Screening crystals of two elements for a given band gap

Calculations with GLLB-SC in GPAW 26.7.0 search 11 crystals of two elements for a band gap of 3.4 eV, within 0.2 eV. One candidate is calculated at a time. The calculations used structures relaxed beforehand with LDA.

The table below gives the known mean atomic mass of every candidate.

```json
[
  {"candidate": "BN", "structure": "wurtzite", "mean atomic mass (u)": 12.41},
  {"candidate": "AlP", "structure": "wurtzite", "mean atomic mass (u)": 28.98},
  {"candidate": "GeO2", "structure": "P4_2/mnm", "mean atomic mass (u)": 34.88},
  {"candidate": "AlP", "structure": "zinc blende", "mean atomic mass (u)": 28.98},
  {"candidate": "ScN", "structure": "P6_3/mmc", "mean atomic mass (u)": 29.48},
  {"candidate": "AlN", "structure": "wurtzite", "mean atomic mass (u)": 20.49},
  {"candidate": "Ag2Se", "structure": "Pn-3m", "mean atomic mass (u)": 98.24},
  {"candidate": "PbTe", "structure": "rock salt", "mean atomic mass (u)": 167.40},
  {"candidate": "TiO2", "structure": "C2/m", "mean atomic mass (u)": 26.62},
  {"candidate": "GaN", "structure": "wurtzite", "mean atomic mass (u)": 41.87},
  {"candidate": "K2Se", "structure": "P6_3/mmc", "mean atomic mass (u)": 52.39}
]
```

Among crystals of two elements, a higher mean atomic mass mostly goes with a smaller band gap, according to earlier results. The search made use of this.

The search begins with ScN, which gives 1.8 eV. This falls short of the target. BN is chosen next, since its mean atomic mass of 12.41 u is lower. The result is 7.7 eV. By a linear estimate, the target lies at a mean atomic mass of about 24.85 u. The nearest candidate left is TiO2 (26.62 u). It gives 5.1 eV. The result is too high. The next crystal, AlP (wurtzite), has a higher mean atomic mass of 28.98 u. It yields 3.3 eV. This crystal is the one sought. The search needed four runs in total.